Wanted is the pressure at which the maximum zone-centre phonon frequency without LO shift of Se2C (Pa-3) comes to 1240.16 cm⁻¹, give or take 0.50 cm⁻¹. The answer comes from calculations with rVV10 in the unnamed code. The available settings are limited to 0, 1.5, 3 and 6 GPa.

A first calculation at 0 GPa yields 1236.00 cm⁻¹. At the extreme setting of the first run, the value is too low. This leaves settings on one side only. The search moves to 3 GPa. It gives 1241.29 cm⁻¹. The results at 0 GPa and 3 GPa lie on either side of the target. The run at 1.5 GPa lies between them and gives 1238.66 cm⁻¹. The results for 1.5 GPa and 3 GPa lie on either side of 1240.16 cm⁻¹. These are neighbouring settings. Neither falls within the tolerance. The closer result comes from 3 GPa: 1241.29 cm⁻¹. A straight line between them would reach 1240.16 cm⁻¹ near 2.4 GPa.

All runs are listed below in the order they were made.

| pressure (GPa) | max. phonon at Γ, no LO shift (cm⁻¹) |
|---|---|
| 0 | 1236.00 |
| 3 | 1241.29 |
| 1.5 | 1238.66 |